Aim: the pressure that brings the lattice parameter a of CsO2 (I4/mmm) to 4.25 Å, within 0.01 Å. Method: MACE-MPA-0 in MACE. My calculations are restricted to the settings 0, 2, 4 and 6 GPa, so I cannot evaluate any value in between.

At 0 GPa, the first calculation yields 4.51 Å.

So far the value is too high. It is known that pressure usually shortens the lattice parameters. I therefore choose 4 GPa as the next setting and obtain 4.27 Å.

The last step went the right way, but not far enough. I go on to 6 GPa and obtain 4.20 Å.

Between 4 GPa and 6 GPa there is no further setting to try, and the target of 4.25 Å falls between their results. Neither is within the tolerance. Closest: 4 GPa, giving 4.27 Å. Linear estimate for the target: about 4.6 GPa.

All runs described so far are summarized below in the order in which I carried them out.

| pressure (GPa) | a (Å) |
|---|---|
| 0 | 4.51 |
| 4 | 4.27 |
| 6 | 4.20 |